Density of ZrTi2Pb3O9 (Pm) as a function of biaxial strain in the (001) plane

Target: density of ZrTi2Pb3O9 (Pm) equal to 7.754 g/cm³ (tolerance 0.020 g/cm³). Varied: biaxial strain in the (001) plane. Method: MACE-MPA-0+D3(BJ), MACE 0.3.16. The data set contains runs at 0, +1.2, +2.4 and +3.6 % and at no other settings.

At +1.2 %, the first calculation yields 7.642 g/cm³. Value so far: too low. Physically, stretching a crystal usually lowers its density. The search therefore moves to 0 %, with the result 7.761 g/cm³. The result matches 7.754 g/cm³ within the tolerance. The search ends after two runs.